This entry records a search over biaxial strain in the (0001) plane for GaBO3 (R-3c). The target is a minimum direct gap of 6.727 eV, within 0.050 eV, and each run is a GLLB-SC calculation in GPAW 26.7.0. I used structures relaxed with r2SCAN as input for these calculations. The available runs cover -2.4, -1.2, 0, +1.2 and +2.4 % and nothing in between.

At −2.4 % the result is 7.176 eV. My first run used a setting at one end of the available range, and the value came out too high. That left only the settings on one side. I ran −1.2 % next, and it gave 6.988 eV.

The linear estimate from the last two points is +0.5 %. I take 0 % as the nearest available setting. It gives 6.752 eV. This lies close enough to the target of 6.727 eV, and I stopped after three runs.